The aim was a minimum direct gap of 1.642 eV for BP (wurtzite), within 0.020 eV, by varying the thickness of a film with (10-10) faces. Calculations used PBEsol in GPAW 26.7.0. Only 8.3, 11, 13.8 and 16.5 Å are available as settings for the runs.

At 16.5 Å, the result is 1.253 eV. Since the first run used an extreme setting and came out too low, the search could only continue in one direction. 13.8 Å was next and gave 1.325 eV.

We went further in the same direction, to 11 Å. This gives 1.400 eV. The step was in the right direction but too short. A run at 8.3 Å gives 1.644 eV. The result is close enough to 1.642 eV, so no further runs were needed.

Each run from the steps above is given in the table below, in the order performed.

| thickness (Å) | minimum direct gap (eV) |
|---|---|
| 16.5 | 1.253 |
| 13.8 | 1.325 |
| 11 | 1.400 |
| 8.3 | 1.644 |